Exercise: a search through crystals of space group R32 for a chosen formation energy

Using MACE-MPA-0 in MACE, we look for a crystal with a formation energy of −2.7899 eV/atom, within 0.0900 eV/atom, among 8 crystals of space group R32. The candidates are calculated one by one. The following table shows the mean nearest-neighbour distance for all candidates, known from earlier calculations.

```
candidate   mean nearest-neighbour distance (Å)
SrAl2B2S7                                  2.00
AlIn3O6                                    2.03
Sc2PbB2S7                                  2.04
SrSc2TiO6                                  1.98
Nb3Cr3Si2                                  2.48
SrAl2B2Se7                                 2.13
CdSnO3                                     2.13
PbGeO3                                     2.05
```

For crystals of space group R32, a larger mean nearest-neighbour distance mostly goes with a higher formation energy, according to earlier results. This helps us decide which candidate to try.

1. Starting with SrSc2TiO6, we get a formation energy of −3.2201 eV/atom.
2. We need a higher result, which points to a larger mean nearest-neighbour distance. Sc2PbB2S7, with 2.04 Å, gives −0.8636 eV/atom.
3. A straight line through the last two results puts the target at a mean nearest-neighbour distance of about 1.99 Å. Of the remaining candidates, SrAl2B2S7 (2.00 Å) comes nearest, and it gives −0.8779 eV/atom.

This is where the search stops without a match. Going by the results so far and the rule we used to pick candidates, the crystal we want should have a mean nearest-neighbour distance between 1.98 Å and 2.00 Å. None of the untried candidates falls in that window. The closest we got was SrSc2TiO6, with −3.2201 eV/atom.